To find the strain along [0001] under uniaxial stress at which the mean nearest-neighbour distance of Sb (R-3m) comes to 2.9597 Å (within 0.0004 Å), I did a series of PBE calculations with CP2K. For the setting itself, the options are limited to -2.4, -1.2, 0, +1.2 and +2.4 %.

The run at +2.4 % came first, with 2.9578 Å. Because the starting run was at the edge of the settings and fell short, the candidates narrowed to one side. Running +1.2 % gave 2.9598 Å. This lands close enough to the target of 2.9597 Å, and the search ended after two runs.